At which biaxial strain in its plane does the mean nearest-neighbour distance of GaSe (single layer) come to 2.4989 Å, within 0.0010 Å? This is answered with calculations in UPET, using PET-OMat-S. The available settings are limited to -2, -1, 0, +1 and +2 %.

The first run is at 0 %. It gives 2.4851 Å.

The current value is too low. From physics, stretching a crystal usually moves its atoms apart. The search therefore moves to +2 %. This run gives 2.4988 Å. That meets the target of 2.4989 Å. No further runs are needed.